The pressure needed for a given volume per atom of ZrNbSi2 (Pmmm)

The question here is at which pressure the volume per atom of ZrNbSi2 (Pmmm) reaches 15.641 Å³, within 0.050 Å³. Calculations with PBEsol in VASP 6.6.1 answer it. Keep in mind that we can only run the calculations at 0, 2.5, 5, 7.5 and 10 GPa, so the answer has to be one of those settings.

I started at 2.5 GPa, which gives 16.165 Å³.

The current result is too high, and pressure lowers the volume per atom. Putting those two together, the next setting to try was 7.5 GPa. It gave 15.667 Å³. This result is within the tolerance, which ends the search.